For Na2O (antifluorite), the uniaxial stress depends on the strain along [111] under uniaxial stress. Runs with PBE in the unnamed code are used to find where it equals 0.66 GPa, within 0.10 GPa. The settings open to calculation are -2.4, -1.2, +1.2 and +2.4 %.

At -2.4 %, the calculation yields -1.58 GPa.

The current value is too low. Since more stretching needs more tensile stress, the setting should move accordingly. The next run uses -1.2 %. Its value is -0.76 GPa.

By a linear estimate, the target lies at about +0.9 %. The closest setting we can use is +1.2 %, which gives 0.70 GPa.

The result of 0.70 GPa at +1.2 % meets the target. In total, three runs were needed.